## Selecting from crystals of space group Imm2 by estimated Vickers hardness

Calculations with PET-OMAD-S in UPET 0.3.1 are used to find which of 9 crystals of space group Imm2 has an estimated Vickers hardness of 5.8 GPa. Candidates are taken one by one, and a deviation of up to 0.1 GPa is accepted.

The table below gives the volume per atom of every candidate, taken from earlier calculations.

| candidate | volume per atom (Å³) |
|---|---|
| In5Sb2P3 | 28.69 |
| Ga3AsPN | 17.55 |
| AlGaInSb3 | 30.65 |
| Al4GaIn2N7 | 11.90 |
| Si5Sn | 22.03 |
| AlGaInP3 | 21.89 |
| In3AsP2 | 26.30 |
| Al4GaIn2As7 | 24.27 |
| AlGaInAs3 | 24.53 |

The search relies on a trend seen in earlier results for crystals of space group Imm2. Those with a larger volume per atom mostly have a lower estimated Vickers hardness. The first candidate is In3AsP2. Its estimated Vickers hardness comes out as 4.4 GPa. The result is below the target. A crystal with a smaller volume per atom is next, Al4GaIn2As7 at 24.27 Å³, and it gives 4.8 GPa. Joining the last two results by a straight line suggests a volume per atom of about 19.19 Å³. Ga3AsPN, at 17.55 Å³, is the nearest remaining candidate and gives 7.2 GPa. A straight line through the last two results reaches the target at a volume per atom near 21.47 Å³. Next is AlGaInP3, closest at 21.89 Å³, which gives 5.5 GPa. The search ends without a match. Based on the results so far and the rule that guided the search, the wanted crystal should have a volume per atom between 17.55 Å³ and 21.89 Å³. None of the untried candidates falls in that range. The closest result was that of AlGaInP3, at 5.5 GPa.